We look for an ionisation energy of 5.35 eV, within 0.10 eV, among 9 films that contain magnesium. Each candidate gets its own PBE calculation in VASP. Earlier calculations give the mean nearest-neighbour distance for each candidate. The values are listed below.

| candidate | crystal structure | film | mean nearest-neighbour distance (Å) |
|---|---|---|---|
| MgZn4Te4Se(100) | Imm2 | 6.5 Å | 2.6026 |
| MgSiO3(100) | C2/m | 20.8 Å | 1.7863 |
| MgTa2O6(100) | P4_2/mnm | 4.8 Å | 1.8935 |
| Mg3Si3S2O7(001) | – | 7 Å, S at the surface | 1.8794 |
| MgSiSb2(010) | Pna2_1 | 13.5 Å | 2.6393 |
| Mg3TeSeS(11-20) | P3m1 | 6.4 Å | 2.5120 |
| MgO(10-10) | wurtzite | 11.5 Å | 1.9450 |
| MgCd2Te3(11-20) | P3m1 | 4.7 Å | 2.7688 |
| MgZnF4(100) | Cmmm | 13.4 Å | 1.9983 |

Earlier work on films that contain magnesium links mean nearest-neighbour distance to ionisation energy. A larger mean nearest-neighbour distance mostly comes with a lower ionisation energy. The choice of candidates follows this.

MgSiO3(100) is calculated first and gives 6.54 eV.

Too high. Next comes MgO(10-10), whose mean nearest-neighbour distance is larger at 1.9450 Å. Its result is 5.39 eV.

The result matches the target within the tolerance. The search ends with this crystal after two runs.